### Tuning the volume per atom of Zr2HfN3 (P-3m1) by strain along [11-20] under uniaxial stress

This search looks for the strain along [11-20] under uniaxial stress at which the volume per atom of Zr2HfN3 (P-3m1) hits 11.593 Å³ to within 0.010 Å³, using PET-OMAD-S as implemented in UPET 0.3.1. Only -2.4, -1.2, 0, +1.2 and +2.4 % are available as settings for a run.

We start at 0 % and get 11.644 Å³. The current result is too high. It helps to recall that stretching a crystal usually gives it more volume. Following that, we moved to -2.4 %, with a result of 11.533 Å³. Fitting a straight line to the last two runs gives an estimate of about -1.1 %. We take -1.2 %, as close as we can get, and obtain 11.589 Å³. This is close enough to the target of 11.593 Å³, and the search stops after three runs.